This search runs through 12 crystals that contain zinc one by one. It stops at a minimum direct gap of 0.740 eV, within 0.080 eV. All calculations use PBE in the unnamed code.

Known values of the mean nearest-neighbour distance, from earlier calculations, are as follows:

| candidate | mean nearest-neighbour distance (Å) |
|---|---|
| MgZn2O3 (Pmm2) | 1.99 |
| Mg2Zn2TeSe3 (P3m1) | 2.56 |
| Zn4SiGe3N8 (P1) | 1.87 |
| ZnGaTlO4 (R3m) | 2.02 |
| Zn5Hg2Te6Se (Imm2) | 2.65 |
| ZnIn2O4 (spinel) | 2.10 |
| Mg2ZnCdS4 (Cm) | 2.42 |
| TiZnCu2S4 (I-4) | 2.31 |
| MgZnSiGeO6 (R3) | 1.86 |
| ZnCdGe2O4 (Cm) | 1.97 |
| Zn6Te2SeS3 (P31m) | 2.43 |
| Zn2TeSe (P-4m2) | 2.55 |

The choice is guided by earlier results for crystals that contain zinc. There, a larger mean nearest-neighbour distance usually means a smaller minimum direct gap.

TiZnCu2S4 is calculated first. It gives 1.028 eV. The value lies above the target. A candidate with a larger mean nearest-neighbour distance is needed. Mg2ZnCdS4, at 2.42 Å, gives 2.240 eV. The rule of thumb fails for Mg2ZnCdS4. The result moved away from the target. The mean nearest-neighbour distance is only a partial guide. Since the result is too high, the next candidate has a larger mean nearest-neighbour distance. Zn5Hg2Te6Se, with 2.65 Å, gives 0.262 eV. Linear estimate for the mean nearest-neighbour distance: about 2.59 Å. Nearest remaining candidate: Mg2Zn2TeSe3, at 2.56 Å. Result: 0.699 eV. This crystal meets the target of 0.740 eV. The search stops.